Which pressure gives MgZn5S6 (Cm) the volume per atom we want?

Using MACE-MPA-0 in MACE 0.3.16, we search for the pressure at which the volume per atom of MgZn5S6 (Cm) equals 18.8 Å³ within 0.1 Å³. Keep in mind that runs exist for 0, 2, 4, 6 and 8 GPa only.

At 0 GPa, the first calculation gives 20.7 Å³.

The current value is too high. We know that pressure lowers the volume per atom. That points to 4 GPa as the next setting, and it gives 19.7 Å³.

A linear estimate based on the last two runs points to about 7.6 GPa. We take the nearest available setting, 8 GPa, which gives 18.8 Å³.

This is within the tolerance, so the search ends here.